Which of 13 crystals of space group I4mm has a volume per atom of 19.130 Å³, within 0.200 Å³? We calculate the volume per atom for one candidate at a time with HSE06 in the unnamed plane-wave code. Candidates and their known mean atomic mass:

```
candidate    mean atomic mass (u)
BaAuSi2Ge                   92.62
MgGa3Pt                     85.71
SrCuGe3                     73.81
Y4Cu4Se3SO4                 58.92
SnPb3O4                    100.54
SrAuGe3                    100.50
Y4Cu4SeS3O4                 53.06
BaAl2AuGe                   92.18
Zr4Ti4CuAg3                 78.63
BaCa3Sb2O                   73.87
Zr4Ti4Ag3Au                 89.75
SrAgGe3                     82.68
HfTi3Ge2                    77.89
```

Among crystals of space group I4mm, a higher mean atomic mass mostly goes with a larger volume per atom. Earlier results show this, and the search uses it.

1. The first candidate is SrAuGe3. Its volume per atom comes out as 21.681 Å³.
2. Too high. We pick a candidate with a lower mean atomic mass, Zr4Ti4Ag3Au (89.75 u). The result is 19.092 Å³.

This crystal meets the target of 19.130 Å³. The search ends here.